We sought, among 9 crystals that contain indium, one with a formation energy of -0.46 eV/atom, within 0.02 eV/atom. The formation energy was calculated for one candidate at a time, using PET-MAD-S 1.6 in UPET 0.3.1. The table below lists the known mean atomic mass of each candidate.

| candidate | mean atomic mass (u) |
|---|---|
| CaIn2P2 (P6_3/mmc) | 66.3 |
| In4Se3S3 (R32) | 79.2 |
| In2SbP (P3m1) | 95.6 |
| InAlN2 (P3m1) | 42.5 |
| Al2InN3 (Cm) | 35.1 |
| InCuNF (P3m1) | 52.8 |
| AlGaIn2N4 (R3m) | 47.8 |
| AlGaIn2S6 (Cm) | 51.9 |
| Ga2In4Sb3AsP2 (P1) | 91.7 |

The choice of the next candidate was based on earlier results for crystals that contain indium, in which a higher mean atomic mass mostly accompanies a higher formation energy.

With AlGaIn2S6 as the first candidate, the formation energy is -0.86 eV/atom. Next, In4Se3S3 was chosen for its higher mean atomic mass of 79.2 u, since the previous value was too low. It yields -0.69 eV/atom. Being too low, the value calls for a higher mean atomic mass. For In2SbP, with 95.6 u, the result is -0.24 eV/atom. Assuming a linear relation between the last two points, the target corresponds to a mean atomic mass of roughly 87.6 u. Among the candidates left, Ga2In4Sb3AsP2 is closest at 91.7 u, and it yields -0.28 eV/atom. With the results in hand and the search rule applied, the wanted crystal is expected to have a mean atomic mass between 79.2 u and 91.7 u. Among the candidates not yet tried, none lies in that range, and the search therefore ends here. The closest value was found for Ga2In4Sb3AsP2, namely -0.28 eV/atom.